Target: a defect formation energy of 1.511 eV within 0.040 eV, among 10 tellurium vacancies. Each candidate is calculated in turn with PBE+D3(BJ) in Quantum ESPRESSO. For each candidate, the outward shift of the neighbours from earlier calculations is as follows.

```
candidate,crystal structure,defect,mean outward shift of neighbours (Å)
Bi2Te3,R-3m,"Te vacancy (6-fold site), −2.25% biaxial strain in the (0001) plane, cell of 34 atoms",-0.2
AlCuSb2Te5,P3m1,"Te vacancy (site 1 of 5), cell of 35 atoms",0.1
Bi5SbTe5Se,P3m1,"Te vacancy (site 1 of 5), cell of 35 atoms",-0.1
BiSbTe3,R-3m,"Te vacancy (next to 6 Sb), cell of 29 atoms",-0.1
GaIn3Te2Se2,P3m1,"Te vacancy (site 1 of 2), cell of 31 atoms",-0.4
PbBi4Te7,P-3m1,"Te vacancy (site 3 of 4), cell of 35 atoms",-0.2
Bi3SbTe6,R3m,"Te vacancy (site 4 of 6), cell of 29 atoms",-0.2
Ga2In2TeSe3,P3m1,"Te vacancy, −3% biaxial strain in the (0001) plane, cell of 31 atoms",-0.4
Te,P3_121,"Te vacancy, cell of 26 atoms",-0.2
BiSb3Te6,R3m,"Te vacancy (site 2 of 6), cell of 29 atoms",-0.2
```

In earlier results for tellurium vacancies, the defect formation energy is mostly higher where the outward shift of the neighbours is larger. Candidates are chosen accordingly.

1. Starting with the Te vacancy in AlCuSb2Te5 gives 2.458 eV.
2. Too high, hence a smaller outward shift of the neighbours. The Te vacancy in Bi2Te3, at -0.2 Å, gives 1.519 eV.

The result is within the tolerance, and this crystal is the one sought.